## Searching films that contain ruthenium for a given work function

I ask which of 10 films that contain ruthenium has a work function of 4.247 eV, within 0.030 eV, and calculate the work function for one candidate at a time with rev-vdW-DF2 in CP2K 2026.2. Earlier calculations give the following values of mean nearest-neighbour distance for the candidates.

```json
[
  {"candidate": "AlRu(110)", "crystal structure": "–", "film": "12 Å, Al at the surface", "mean nearest-neighbour distance (Å)": 2.559},
  {"candidate": "TiAl2Ru3(110)", "crystal structure": "–", "film": "12 Å, Ti at the surface", "mean nearest-neighbour distance (Å)": 2.558},
  {"candidate": "TaNb3Ru4(010)", "crystal structure": "–", "film": "12 Å, Nb at the surface", "mean nearest-neighbour distance (Å)": 2.641},
  {"candidate": "RuTe2(010)", "crystal structure": "–", "film": "13 Å, Te at the surface", "mean nearest-neighbour distance (Å)": 2.619},
  {"candidate": "TaNb2VRu4(010)", "crystal structure": "–", "film": "12 Å, V at the surface", "mean nearest-neighbour distance (Å)": 2.582},
  {"candidate": "TaNb2Ru4W(010)", "crystal structure": "–", "film": "12 Å, W at the surface", "mean nearest-neighbour distance (Å)": 2.608},
  {"candidate": "RuGe(001)", "crystal structure": "P2_13", "film": "12.2 Å", "mean nearest-neighbour distance (Å)": 2.479},
  {"candidate": "TiTaNb2Ru4(010)", "crystal structure": "–", "film": "12 Å, Ti at the surface", "mean nearest-neighbour distance (Å)": 2.641},
  {"candidate": "BaRu2As2(101)", "crystal structure": "I4/mmm", "film": "7.8 Å", "mean nearest-neighbour distance (Å)": 2.630},
  {"candidate": "ZrAl2Ru3(110)", "crystal structure": "–", "film": "12 Å, Zr at the surface", "mean nearest-neighbour distance (Å)": 2.564}
]
```

I choose candidates with the help of earlier results for films that contain ruthenium: in these, the mean nearest-neighbour distance and the work function mostly move in opposite directions, so a larger mean nearest-neighbour distance points to a smaller work function.

1. Beginning with TaNb2Ru4W(010), I get 5.017 eV.
2. To bring the value down I take TiTaNb2Ru4(010), whose mean nearest-neighbour distance of 2.641 Å is larger. It yields 3.883 eV.
3. On a straight line through the last two results the target lies at a mean nearest-neighbour distance of about 2.630 Å, so I go to BaRu2As2(101), which comes nearest among the rest at 2.630 Å. It yields 4.263 eV.

This crystal fits 4.247 eV, and it ends the search after three runs.